Matching a set band gap among crystals of three elements

The question is which of 11 crystals of three elements reaches a band gap of 3.121 eV, within 0.200 eV. Candidates are calculated one after another using HSE06@PBE in GPAW 26.7.0. Before these runs, all structures were relaxed using PBEsol. Each candidate is listed with its mean atomic mass, which is already known.

```json
[
  {"candidate": "Mg2CdO3 (P6_3mc)", "mean atomic mass (u)": 34.84},
  {"candidate": "Si3GeO8 (P3m1)", "mean atomic mass (u)": 23.74},
  {"candidate": "KRhO2 (R-3m)", "mean atomic mass (u)": 43.50},
  {"candidate": "GeSn3O8 (Pmm2)", "mean atomic mass (u)": 46.40},
  {"candidate": "KSbF6 (Fm-3m)", "mean atomic mass (u)": 34.36},
  {"candidate": "AlAsO4 (P3_221)", "mean atomic mass (u)": 27.65},
  {"candidate": "SiGeO4 (I-4m2)", "mean atomic mass (u)": 27.45},
  {"candidate": "Li7NbO6 (R3)", "mean atomic mass (u)": 16.96},
  {"candidate": "NbPO5 (P4/nmm)", "mean atomic mass (u)": 29.12},
  {"candidate": "SnPbF4 (R-3m)", "mean atomic mass (u)": 66.98},
  {"candidate": "Ga2CdSe4 (P1)", "mean atomic mass (u)": 81.11}
]
```

The choice follows earlier results for crystals of three elements: those with a higher mean atomic mass mostly have a smaller band gap.

The first candidate is NbPO5. Its band gap comes out as 5.356 eV. That is too high, so the next candidate should have a higher mean atomic mass: GeSn3O8, with 46.40 u, which gives 2.624 eV. Following a straight line through the last two results, a mean atomic mass of about 43.26 u should fit. KRhO2, with 43.50 u, is the nearest remaining and gives 3.092 eV. This is the crystal sought, and the search ends.